## Reaching a wanted strain normal to the plane in ZnGa2S4 (I-4): a scan of the biaxial strain in the (001) plane

At which biaxial strain in the (001) plane does the strain normal to the plane of ZnGa2S4 (I-4) come to -0.85 %, within 0.20 %? This is answered with calculations using PBE in SIESTA. The choice is limited to -2, -1, +1 and +2 %, because runs were possible only at these settings.

A first run at -2 % results in 1.75 %. Up to this point the value was too high. It is known that a crystal that is stretched in a plane usually gets thinner across it, so the search moved to -1 % and obtained 0.91 %. From a straight line through the last two runs, the target should be reached near +1.1 %. The run at +1 %, the nearest available setting, gives -0.89 %. The result lies close enough to -0.85 % to count as a match, and the search stopped here.